PBEsol calculations in the unnamed code locate the biaxial strain in the plane normal to [111] that gives TiC (rock salt) a shortest interatomic distance of 2.144 Å, within 0.002 Å. The available runs cover -1.25, -0.42, 0, +0.83 and +2.08 % and no settings in between.

At −1.25 %, the first run yields 2.134 Å.

The current result is too low, and stretching a crystal usually moves its atoms apart. The search therefore tries −0.42 % next and obtains 2.143 Å. That meets the target of 2.144 Å within the tolerance, and the search stops.